A minimum direct gap of 8.23 eV, within 0.20 eV, was sought among 10 crystals with the rock-salt structure by calculating one candidate at a time with HSE06@PBE in GPAW. Prior to these calculations, the structures were relaxed with PBE. Each candidate's mean atomic mass, known beforehand, is shown below.

\begin{tabular}{lr}
\hline
candidate & mean atomic mass (u) \\
\hline
RbF & 52.2 \\
KF & 29.0 \\
CsF & 76.0 \\
AgBr & 93.9 \\
LiF & 13.0 \\
NaF & 21.0 \\
YN & 51.5 \\
MgSe & 51.6 \\
NaBr & 51.4 \\
RbH & 43.2 \\
\hline
\end{tabular}

In the search, use was made of the tendency, seen in earlier results for crystals with the rock-salt structure, of a higher mean atomic mass to go mostly with a smaller minimum direct gap. The search was begun with AgBr, for which 3.51 eV was obtained. A crystal with a lower mean atomic mass was needed after this low value, and MgSe, at 51.6 u, was calculated, giving 3.39 eV. Against the rule of thumb, MgSe led away from the target. The mean atomic mass is thus not the sole factor, and further candidates were considered. As the value fell short of the target, NaF, whose mean atomic mass is lower at 21.0 u, was calculated next and gave 8.24 eV. The result matches the target of 8.23 eV, and the search among the crystals was ended.